**Setting the minimum direct gap of GaN (wurtzite) by biaxial strain in the (11-20) plane**

I ran RPBE in PySCF to find the biaxial strain in the (11-20) plane at which GaN (wurtzite) reaches a minimum direct gap of 1.73 eV. The tolerance was 0.02 eV. Before these calculations, the structures were relaxed with PBEsol. At the moment the only settings I can compute are 0, +0.8, +1.6 and +2.4 %.

Starting at +2.4 %, I got 1.59 eV.
My first run sat at the very end of the available settings. Its value came out too low. So the search can only move in one direction. I ran +1.6 % next. The result is 1.73 eV.
This one is within the tolerance. The search is finished.